**Pressure needed for a chosen density in Ge2Pb5C3 (R3m)**

The question is which pressure gives Ge2Pb5C3 (R3m) a density of 8.71 g/cm³, within 0.03 g/cm³. It was answered by calculations with PBE in SIESTA 5.4.2. Calculations are available only at the following settings: 0, 1, 2 and 3 GPa.

A first calculation at 0 GPa yields 8.19 g/cm³. The value so far is too low. Since pressure raises the density, the next setting to try is 2 GPa, which gives 8.56 g/cm³. From the last two runs, a linear estimate places the target at about 2.8 GPa. At 3 GPa, the closest available setting, the result is 8.71 g/cm³. This is within the tolerance of the target, so the search stops here after three runs.